Here's the question. At what share of Pd replaced by Pt does the density of Pd (fcc) reach 14.0 g/cm³, within 0.5 g/cm³? We answer it with PBE calculations in SIESTA. Runs are possible at 0, 25, 50, 75 and 100 %. That's the full list.

Start with 100 %. It comes out at 20.7 g/cm³. Too high at the extreme setting. So we can drop that end and look only the other way. 75 % is next. The result is 18.6 g/cm³. Draw a straight line through the last two runs. It hits the target at about 20 %. The nearest setting we can use is 25 %. There we get 14.0 g/cm³. 14.0 g/cm³ at 25 %. That's close enough to 14.0 g/cm³, and we stop after three runs.